## Finding a crystal with the right ionisation energy among films that contain titanium

We have 13 films that contain titanium and want the one whose ionisation energy is 7.75 eV, within 0.10 eV. Each candidate gets its own PBEsol calculation in VASP 6.6.1, one after another.

The earlier calculations give us the band gap of every candidate, as the table shows:

| candidate | crystal structure | film | band gap (eV) |
|---|---|---|---|
| Sc2TiSiO7(010) | Cm | 8.7 Å | 3.9 |
| TiWO5(100) | Pmn2_1 | 5.7 Å | 1.6 |
| TiGeO4(001) | P2_1/c | 9.8 Å | 2.0 |
| HfTiO4(100) | P-42_1m | 4.7 Å | 3.7 |
| TiCdCu2S4(100) | I-42m | 10.9 Å | 0.8 |
| TiSiC2(10-10) | P6_3mc | 14.0 Å | 0.5 |
| TiRhAs(110) | half-Heusler | 4.1 Å | 0.2 |
| MgTi2O5(001) | Cmcm | 10.0 Å | 2.2 |
| Rb2TiCl6(111) | Fm-3m | 22.8 Å | 2.1 |
| ZrTiS4(010) | P2_1/m | 3.7 Å | 1.4 |
| KTiSe2(11-20) | R3m | 3.7 Å | 0.3 |
| Sr2TiO4(001) | I4/mmm | 12.5 Å | 2.0 |
| CdTiO3(10-11) | R-3 | 17.3 Å | 2.8 |

Earlier results for films that contain titanium show that a larger band gap mostly goes with a higher ionisation energy, and we use that to pick the next candidate.

First up is MgTi2O5(001), which gives 6.13 eV. Since that is too low, HfTiO4(100), with a larger band gap of 3.7 eV, is next. Result: 7.81 eV. So the search stops here, since this crystal is the one we were after, found after two runs.